### Finding a target ionisation energy for GaInAs2 (Pmn2_1) by varying the thickness of a film with (100) faces

Our question is simple to state: what thickness of a film with (100) faces brings the ionisation energy of GaInAs2 (Pmn2_1) to 5.149 eV, to within 0.030 eV? Calculations with PBEsol in VASP 6.6.1 will tell us. Runs are available at 4.1, 8.3, 12.4 and 16.5 Å and at no other settings.

The first run, at 4.1 Å, gives 5.407 eV. The value from the first run, made at the end of the range, is too high. The remaining settings all lie on one side, so 12.4 Å comes next. It yields 5.003 eV. The runs at 4.1 Å and 12.4 Å fall on either side of the target. We therefore try 8.3 Å, which lies between them, and get 5.153 eV. That result is close enough to 5.149 eV, and we can stop.